### Finding a crystal with a given ionisation energy among films that contain phosphorus

In this example we search 9 films that contain phosphorus for an ionisation energy of 5.225 eV, allowing 0.020 eV, and we calculate the ionisation energy of one candidate at a time with LDA in VASP 6.6.1. The following table summarises the band gap for all candidates, as obtained in earlier calculations.

```
candidate,crystal structure,film,band gap (eV)
Ba2PCl(11-20),R-3m,11.4 Å,0.66
GaP(10-10),wurtzite,6.6 Å,1.32
In2SbP(11-20),P3m1,6.5 Å,0.57
Al2AsP(11-20),P3m1,5.9 Å,1.04
GaInAsP(11-20),R3m,6.1 Å,0.26
GaPO4(110),C222_1,4.8 Å,4.37
Ga2AsP(11-20),R3m,3.9 Å,1.57
AlInAsP(11-20),R3m,4.1 Å,1.75
Al2Ga2InP5(100),Imm2,7.8 Å,1.03
```

For films that contain phosphorus, earlier results suggest that the band gap and the ionisation energy tend to rise together: a larger band gap mostly comes with a higher ionisation energy. This helps us choose among the candidates.

1. For the first candidate, GaP(10-10), the ionisation energy comes to 5.442 eV.
2. As the last result is too high, we pick Al2AsP(11-20), whose band gap of 1.04 eV is smaller, and find 5.750 eV.
3. Contrary to the rule of thumb, Al2AsP(11-20) took us further from the target, which shows that the band gap does not decide everything. The search goes on. Since the result is too high, In2SbP(11-20) comes next. Its band gap of 0.57 eV is smaller. The calculation gives 5.213 eV.

Since this is within the tolerance of the target, this crystal is the one we were looking for.